**Screening crystals of space group Pm-3 by transverse speed of sound**

The transverse speed of sound of 9 crystals of space group Pm-3 is not yet known. One with 2.81 km/s, within 0.02 km/s, is wanted. They are calculated one at a time with MACE-MPA-0 in MACE 0.3.16. The mean atomic mass of each candidate is already known:

```
candidate  mean atomic mass (u)
RhIrW6                    174.8
CuPtMo6                   104.3
V6NiCu                     53.5
Nb6HgSn                   109.6
V6NiSi                     49.1
CoCuW6                    153.2
AlGaW6                    150.0
SrCaPt6O8                  89.1
Nb6SnPb                   110.4
```

For crystals of space group Pm-3, earlier results link mean atomic mass and transverse speed of sound. A higher mean atomic mass usually comes with a lower transverse speed of sound. The next candidate is chosen on this basis.

1. First comes AlGaW6, with a transverse speed of sound of 2.93 km/s.
2. This is above the target. A candidate with a higher mean atomic mass is needed, and RhIrW6 (174.8 u) is chosen. It gives 2.35 km/s.
3. A straight line through the last two results puts the target at a mean atomic mass of about 155.1 u. Of the candidates left, CoCuW6 is closest, at 153.2 u. It gives 2.50 km/s.

The expected range for the mean atomic mass is 150.0 u to 153.2 u. It follows from the results so far and the rule that guided the search. No untried candidate lies inside it. The closest result was AlGaW6's, at 2.93 km/s. The search ends here.